Goal: among 9 crystals of space group R-3m, one with a maximum zone-centre phonon frequency without LO shift of 150.5 cm⁻¹, within 10.0 cm⁻¹. The maximum zone-centre phonon frequency without LO shift is calculated per candidate with PET-OMat-S in UPET. The mean atomic mass needs no new calculation. Its values for all candidates are:

| candidate | mean atomic mass (u) |
|---|---|
| LaMg2Pt9 | 161.94 |
| ZrGeN2 | 47.97 |
| FePtSi4 | 60.54 |
| Nb5CN4 | 53.26 |
| Fe5Co3Pt2 | 84.62 |
| CdPbSe2 | 119.39 |
| CoCuS2 | 46.65 |
| NiIr3Si8 | 71.67 |
| Sn5Bi | 133.75 |

The search is guided by earlier results for crystals of space group R-3m: where the mean atomic mass is higher, the maximum zone-centre phonon frequency without LO shift is mostly lower. First we calculate Sn5Bi: the maximum zone-centre phonon frequency without LO shift is 118.4 cm⁻¹. This is too low, so the next candidate has a lower mean atomic mass: CdPbSe2, with 119.39 u. It gives 152.3 cm⁻¹. The result matches the target of 150.5 cm⁻¹, so this is the crystal sought. The search ends after two runs.